The aim is a bulk modulus of 183.16 GPa for LiGa2Ir (Heusler), with a tolerance of 3.00 GPa. The required pressure is located by a series of PBEsol calculations in VASP. The settings considered here are restricted to 0, 3, 6, 9 and 12 GPa.

At 0 GPa, a value of 139.97 GPa is obtained.
The first calculation used the setting at one end of the range and gave a value below the target. The search was accordingly restricted to the remaining side, where 3 GPa yielded 154.40 GPa.
A linear estimate from the last two runs places the target near 9.0 GPa. The closest setting available is 9 GPa, and it yields 183.18 GPa.
With this value, the target of 183.16 GPa is met within the tolerance, so the search was ended after three runs.